Our aim is to tune the biaxial strain in the (0001) plane until the volume per atom of LaY (WC type) equals 32.084 Å³ within 0.100 Å³, with every step computed using LDA in GPAW. The settings available for the runs are limited to 0, +1.2, +2.4 and +3.6 %.

Starting at +2.4 %, we obtain 32.413 Å³.

The result up to this point is too high. It is known that stretching a crystal usually gives it more volume, so the setting has to be shifted accordingly, and with +1.2 % the calculation gives 31.906 Å³.

Although the target of 32.084 Å³ lies between the results for +1.2 % and +2.4 %, which are neighbours among the available settings, neither result is within the tolerance, so no setting meets the requirement. The nearest is +1.2 %, giving 31.906 Å³. Interpolating linearly between the two suggests that the target would be reached at roughly +1.6 %.